For Sc3AlN4 (P-43m), we search for the strain along [110] under uniaxial stress that gives a uniaxial stress of 1.040 GPa, with a tolerance of 0.200 GPa. The calculations use PBEsol in VASP 6.6.1. The available settings are -1.5, -0.75, +0.75 and +1.5 %. Nothing in between can be computed.

Starting at +1.5 %, we obtain 1.894 GPa.
It helps to remember that more stretching needs more tensile stress. Our value is too high, so +0.75 % is the next setting on the right side, and it gives 0.995 GPa.
That falls within the tolerance, so the search is finished.